Which of 13 crystals of two elements has a volume per atom of 35.104 Å³, within 0.600 Å³? The volume per atom is calculated for one candidate at a time with PBE+D3(BJ) in GPAW 26.7.0. As a guide, the known values of the mean atomic mass are listed below for each candidate.

```
candidate	mean atomic mass (u)
TaTe2 (R-3m)	145.4
SiP2 (Pbam)	30.0
AlSn (CsCl type)	72.8
CuSe3 (P4/mmm)	75.1
Bi2S3 (R-3m)	102.8
PtO2 (CdI2 type)	75.7
NbS2 (P6_3mc)	52.3
CuCl2 (P4/mmm)	44.8
TiN (I4/mmm)	30.9
IrS2 (CdI2 type)	85.4
CdS (NiAs type)	72.2
CuSe (wurtzite)	71.3
LaBi (rock salt)	173.9
```

In crystals of two elements, as earlier results show, those with a higher mean atomic mass mostly also have a larger volume per atom. The search is directed accordingly.

The search begins with TaTe2. Its volume per atom is 25.642 Å³. Because this is too low, the search moves to LaBi, a crystal with a higher mean atomic mass of 173.9 u. Its result is 35.517 Å³. This value agrees with the target of 35.104 Å³ within the tolerance, so this crystal is the one looked for.